At which biaxial strain in the (0001) plane does the maximum zone-centre phonon frequency without LO shift of InAlN2 (P3m1) come to 714.43 cm⁻¹, within 1.00 cm⁻¹? The following runs with PBEsol in VASP 6.6.1 settle this. Runs are limited to -0.8, 0, +0.8 and +1.6 %, and no other setting can be chosen.

We start at 0 % and obtain 706.72 cm⁻¹.
Since the result is too low and a single point says nothing about the direction, we add a run at +0.8 %, which gives 699.09 cm⁻¹.
Drawing a straight line through the last two results, we expect the target near -0.81 %. We run the closest available setting, -0.8 %, and get 714.74 cm⁻¹.
With that, the target is reached within the tolerance and the workflow stops.

For reference, all of the runs are collected here in the order they were carried out.

```
strain (%)  max. phonon at Γ, no LO shift (cm⁻¹)
0                                         706.72
0.8                                       699.09
-0.8                                      714.74
```